We look for the thickness of a film with (0001) faces that brings the density of states near the Fermi level of Ru (hcp) to 1.039 states/eV per atom, with a tolerance of 0.008 states/eV per atom, using PBE calculations in VASP. Calculations can only be run at the following settings: 4.3, 8.6, 12.9 and 17.2 Å.

The first calculation is made at 4.3 Å and gives 1.397 states/eV per atom.

At the extreme setting the value is too high. With no setting further out to try, the search has to continue on the opposite side, and 8.6 Å is the next candidate. Its result is 1.267 states/eV per atom.

We are getting closer but have not yet reached the target. A run further on, at 12.9 Å, gives 1.038 states/eV per atom.

This is within the tolerance, so the search stops here.

Below is a summary of all the runs, kept in the order in which they were made.

\begin{tabular}{lr}
\hline
thickness (Å) & DOS within 0.2 eV of the Fermi level (states/eV per atom) \\
\hline
4.3 & 1.397 \\
8.6 & 1.267 \\
12.9 & 1.038 \\
\hline
\end{tabular}